**Share of Pb replaced by Al needed for a chosen mean nearest-neighbour distance in Pb (fcc)**

This entry tracks a search for the share of Pb replaced by Al that brings the mean nearest-neighbour distance of Pb (fcc) to 3.07 Å, within 0.03 Å, using PBEsol calculations in VASP. Bear in mind that we can only look at 0, 25, 50, 75 and 100 %, since those are the settings for which runs can be done here.

Starting from 50 %, the first result is 3.19 Å.

Too high so far, and one point is not enough to choose a direction. The second run, at 25 %, gives 3.39 Å.

A straight-line estimate through the last two runs lands at about 65 %. Since 75 % is the nearest available setting, that was run next, giving 3.08 Å.

That is close enough to the target of 3.07 Å, and the search ends.